To see where the mean nearest-neighbour distance of VInC2 (R3m) comes to 1.964 Å within 0.001 Å, I varied the biaxial strain in the (11-20) plane and calculated each case with PBEsol in VASP. Runs are possible only at 0, +1.5, +3 and +4.5 %.

My first run, at +1.5 %, gave 1.949 Å.

The last result was too low, and since stretching a crystal usually moves its atoms apart, +4.5 % was the sensible next setting. That run gave 1.965 Å.

Close enough to the target, so I stopped here.